The question was which of 15 point defects in crystals that contain aluminium had a substitution energy of 2.528 eV, within 0.200 eV. The substitution energy was calculated for one candidate at a time with BEEF-vdW in VASP. Below, each candidate is listed with its change in volume per atom, taken from earlier calculations.

```
candidate  crystal structure                      defect  change in volume (%)
TiAlCu2              Heusler  Cd-doped, cell of 32 atoms                   1.3
Al3Pt2                 P-3m1  Pb-doped, cell of 45 atoms                   1.8
AlCo2Si2               P-3m1  As-doped, cell of 45 atoms                   0.7
TiTaAl2               P4/mmm  Zn-doped, cell of 32 atoms                  -0.1
NbAl5Ni2              I4/mmm  Co-doped, cell of 32 atoms                  -0.3
AlCo               CsCl type  Pb-doped, cell of 32 atoms                   3.2
MnAlCo2              Heusler  Ir-doped, cell of 32 atoms                   1.5
NbAlCo2              Heusler  Ir-doped, cell of 32 atoms                   1.3
Ti3AlC                 Pm-3m  Ta-doped, cell of 40 atoms                   0.3
AlRh               CsCl type  Pt-doped, cell of 32 atoms                   0.5
MgAl2O4                 Cmcm   S-doped, cell of 70 atoms                   2.5
AlNi7                  Fm-3m  Cd-doped, cell of 32 atoms                   2.0
Al2Pt           antifluorite  Zn-doped, cell of 24 atoms                   0.2
AlNi               CsCl type  Cd-doped, cell of 32 atoms                   3.1
Al                       fcc  Bi-doped, cell of 36 atoms                   3.6
```

Earlier results for point defects in crystals that contain aluminium showed that those with a larger change in volume per atom mostly had a higher substitution energy, and this guided the choice of candidates. The search began with Cd-doped TiAlCu2, which gave 0.999 eV. The result was too low, so a crystal with a larger change in volume per atom was taken next: S-doped MgAl2O4, whose change in volume per atom is 2.5 %. It gave 5.744 eV. The straight line through the last two points reached the target at a change in volume per atom near 1.7 %. The next candidate was therefore Pb-doped Al3Pt2, whose change in volume per atom is 1.8 %. It gave 2.528 eV. This was the crystal sought, and the search ended after three runs.